## The volume per atom of crystals of space group P6_3/m: a search for a given value

Among 8 crystals of space group P6_3/m, a crystal with a volume per atom of 12.65 Å³ within 0.30 Å³ is sought. The candidates are calculated one after another with SevenNet-l3i5+D3(BJ) in SevenNet 0.13.0. The following table gives the mean atomic mass of every candidate, which is known in advance.

```
candidate,mean atomic mass (u)
Ge3N4,39.13
Si3N4,20.04
Sn3N4,58.88
BaGaBCl2O3,42.09
BaGaBO3F2,37.98
InH3O3,23.69
YH3O3,19.99
BaGaBH2O3,33.48
```

Earlier results indicate that, within crystals of space group P6_3/m, the volume per atom mostly rises with the mean atomic mass: those with a higher mean atomic mass have a larger volume per atom. The search was directed on this basis.

The first crystal examined is BaGaBCl2O3, and its volume per atom is 16.78 Å³. This result is too high, so a crystal with a lower mean atomic mass is taken next: Si3N4, with a mean atomic mass of 20.04 u. It gives 10.43 Å³. A straight line through the last two results places the target at a mean atomic mass of about 27.75 u. Of the remaining candidates, InH3O3 comes nearest (23.69 u) and gives 9.39 Å³. Contrary to expectation, the calculation of InH3O3 moves the result away from the target. The mean atomic mass is thus not all that counts, and the search is continued. To raise the result, a crystal with a higher mean atomic mass is selected: Ge3N4 (39.13 u). Its calculation yields 12.47 Å³. The target of 12.65 Å³ is reached within the tolerance, and the search was completed after four runs with this crystal.